We seek the biaxial strain in the (0001) plane at which TiSiC2 (P3m1) has a minimum direct gap of 1.166 eV. A deviation of 0.008 eV is accepted. The minimum direct gap is calculated with LDA, using the unnamed code. The choice of setting is limited. A run can be made at -1, 0, +1 and +2 % only.

A first calculation at 0 % yields 1.053 eV.
So far the value is too low. To learn which way to go, we calculate at +2 % as well. This gives 1.164 eV.
The result is close enough to 1.166 eV. The search is complete after two runs.